Here is our question. Which of 8 films with (11-20) faces has a surface energy of 0.856 J/m², within 0.060 J/m²? We calculate the surface energy for one candidate at a time, using PBE in VASP. For each candidate, the mean nearest-neighbour distance has been calculated before. These values are collected below.

```
candidate           crystal structure    film  mean nearest-neighbour distance (Å)
BaCd2BiSb(11-20)                 P3m1   7.4 Å                                 3.02
MgZnO2(11-20)                   P-6m2   3.5 Å                                 1.95
LiCoO2(11-20)                  P6_3mc   7.1 Å                                 1.89
Sn2Pb3Se3S2(11-20)               R-3m   6.4 Å                                 2.73
ZrNbN2(11-20)                   P-6m2   6.1 Å                                 2.10
AlInP2(11-20)                     R3m  10.1 Å                                 2.41
In3SbAsP(11-20)                  P3m1   6.6 Å                                 2.65
Al2AsP(11-20)                     R3m   7.9 Å                                 2.39
```

Earlier work on films with (11-20) faces gives us a hint. If the mean nearest-neighbour distance is larger, the surface energy is mostly lower. We follow this hint when choosing.

We start with Sn2Pb3Se3S2(11-20). The calculation gives 0.447 J/m². The result is below what we want. We turn to AlInP2(11-20), which has a smaller mean nearest-neighbour distance of 2.41 Å. Its calculation gives 0.671 J/m². A straight line through the last two results puts the target at a mean nearest-neighbour distance of about 2.15 Å. Of the remaining candidates, ZrNbN2(11-20) comes nearest (2.10 Å), and it gives 2.256 J/m². A linear estimate from the last two results places the target near a mean nearest-neighbour distance of 2.37 Å. The closest remaining candidate is Al2AsP(11-20), at 2.39 Å, giving 0.767 J/m². After four runs, the search has not found the crystal it was looking for. The search rule and the results so far both point to a mean nearest-neighbour distance between 2.10 Å and 2.39 Å. We checked the remaining candidates against this range. None of them falls inside it. For comparison, the closest result was 0.767 J/m², for Al2AsP(11-20).